The goal is a transverse speed of sound of 4.3 km/s, within 0.1 km/s. There are 10 crystals of three elements to choose from, and each is calculated with PBEsol in VASP 6.6.1 only when needed. Known in advance is the mean atomic mass of each candidate, as listed here:

```
candidate	structure	mean atomic mass (u)
Ti3AlN4	P3m1	28.33
Na2CdSe2	Ibam	63.27
YTaS4	P2/c	66.35
Si5SnC6	P31m	27.60
TaNbRu2	P4/mmm	119.00
Mg3BN3	P4/mmm	17.96
TaRhRu2	P4/mmm	121.50
ScAl5N6	P3m1	21.99
LiAgH2	Pmn2_1	29.21
NbSiC2	P-4m2	36.25
```

The choice is guided by earlier results for crystals of three elements, where a lower transverse speed of sound is mostly found together with a higher mean atomic mass.

First, TaNbRu2 is calculated, giving 2.6 km/s.

Too low. A lower mean atomic mass is needed, so YTaS4 (66.35 u) is next, giving 2.4 km/s.

Against the rule of thumb, YTaS4 takes the result further from the target. Clearly mean atomic mass is not the only factor, and the search continues. With the value below the target, Mg3BN3 is chosen for its lower mean atomic mass of 17.96 u. It yields 4.3 km/s.

That is within the tolerance, so this crystal is the answer, found after three runs.